# Selection of a crystal by formation energy from crystals that contain gallium

Which of 14 crystals that contain gallium comes to a formation energy of -1.452 eV/atom, within 0.100 eV/atom, was determined through successive PBEsol calculations in Quantum ESPRESSO, one candidate per run. The table below lists the candidates together with their volume per atom, taken from earlier calculations.

```
candidate            volume per atom (Å³)
Ga4Sb3As (R3m)                      27.03
Al2GaIn2Sb5 (C2)                    30.95
Ga2InSb3 (P3m1)                     30.48
Y3GaO6 (R3)                         12.94
V2AlGaO8 (P-1)                       9.40
ScGaN2 (Fd-3m)                      10.28
Ca3Ga (Fm-3m)                       29.09
Al3Ga3As2PN3 (P31m)                 16.11
AlGa2In3P6 (P3m1)                   22.72
GaInBi2O6 (P-6m2)                   14.35
CaLiGaAs2 (P3m1)                    20.80
Sc2AlGaO6 (R3)                      10.33
GaInCu2O4 (P2/m)                    12.19
YSc2GaN4 (I-4m2)                    11.72
```

The choice was guided by earlier results for crystals that contain gallium, in which a larger volume per atom usually accompanied a higher formation energy.

The initial candidate, GaInCu2O4, has a calculated formation energy of -1.254 eV/atom.

Since the value exceeds the target, the next candidate is Sc2AlGaO6, whose volume per atom is smaller at 10.33 Å³. Its result is -3.039 eV/atom.

From the last two results, a linear estimate points to a volume per atom of about 11.98 Å³. Among the crystals not yet calculated, YSc2GaN4 lies nearest, at 11.72 Å³, and gives -1.430 eV/atom.

This crystal is therefore the one that was sought, and the search ended there.